The strain along [001] under uniaxial stress at which the volume per atom of ZrN (rock salt) reaches 12.35 Å³, within 0.01 Å³, is determined from MACE-MPA-0 calculations performed with MACE. The accessible settings were limited to -0.75, 0, +0.75 and +1.5 %, and no intermediate values were considered.

An initial run at 0 % yields 12.24 Å³.

The current value was too low. Given that stretching a crystal usually gives it more volume, a run at +1.5 % was carried out, and 12.35 Å³ was found. This result is within the tolerance, so the search was concluded.